A search over the strain along [001] under uniaxial stress for the Fermi velocity of SnAs (rock salt)

The target is a Fermi velocity of 14.513 ×10⁵ m/s for SnAs (rock salt), with a tolerance of 0.020 ×10⁵ m/s, and the setting to be varied is the strain along [001] under uniaxial stress. The calculations are done with PBE in VASP. For this question, the available settings are -1, 0, +1 and +2 %. Runs at any setting in between cannot be made.

The initial run is made at 0 % and gives 14.466 ×10⁵ m/s. The value lies below the target. Since one run alone does not indicate the direction to take, a second calculation is done at -1 %, which gives 14.525 ×10⁵ m/s.

With this result the target of 14.513 ×10⁵ m/s is met within the tolerance, and the search ends. If the results are interpolated, the setting for exactly 14.513 ×10⁵ m/s comes out at roughly -0.80 %.